For TaNb2P3 (P-6m2), the aim is a surface energy of 2.376 J/m² within 0.006 J/m². The thickness of a film with (11-20) faces is varied, and each setting is calculated with PBE in CP2K. Only the settings 5, 6.7, 8.3 and 10 Å were available for the runs.

At 8.3 Å, the starting point, the result is 2.397 J/m². That result is too high. To see which direction lowers it, a second run is made at 6.7 Å, giving 2.380 J/m². This is within the tolerance, and the search ends with two runs in total.